# Finding the biaxial strain in the (001) plane that gives MgPb2SeS2 (Imm2) a wanted density

Question: what biaxial strain in the (001) plane gives MgPb2SeS2 (Imm2) a density of 6.400 g/cm³, within 0.020 g/cm³? Runs at several settings with PET-OMat-S in UPET answer it. The calculations are limited to -4.5, -3, -1.5 and 0 %, and no other settings are possible.

Starting at -3 %, the value comes out as 6.647 g/cm³. Current value: too high. Because stretching a crystal usually lowers its density, the search moves toward -1.5 %. Result: 6.519 g/cm³. Drawing a straight line through the last two points puts the target near -0.1 %. We run at 0 %, the closest setting, and get 6.392 g/cm³. The result falls within the tolerance. No further runs are needed.